### Finding the strain along [010] under uniaxial stress that gives FeCoB (Cm) the wanted density

At which strain along [010] under uniaxial stress does the density of FeCoB (Cm) reach 8.177 g/cm³, within 0.005 g/cm³? I answer this question with PBEsol calculations in VASP. For this question, I am limited to -1.6, -0.8, 0, +0.8 and +1.6 %.

My first run is at 0 %. The result is 8.149 g/cm³. My result is too low at this point. Since stretching a crystal usually lowers its density, the next setting should be −1.6 %. It gives 8.205 g/cm³. The linear estimate from the last two runs puts the target at about −0.80 %. The nearest setting I can use is −0.8 %, and there I get 8.176 g/cm³. With this I have reached 8.177 g/cm³ within the tolerance, after three runs in all.